The aim here is to find the biaxial strain in the (0001) plane at which HfMoN2 (P-6m2) has a strain normal to the plane of −0.8 %, to within 0.2 %. The runs were done with PBEsol in the unnamed plane-wave code. Calculations are available only at the following settings: -2, -1, +1 and +2 %.

The first run, at −1 %, gives 0.9 %. The value so far is too high. Since a crystal that is stretched in a plane usually gets thinner across it, the next setting to try is +1 %, which gives −0.8 %. This is within the tolerance of the target, so the search stops here after two runs.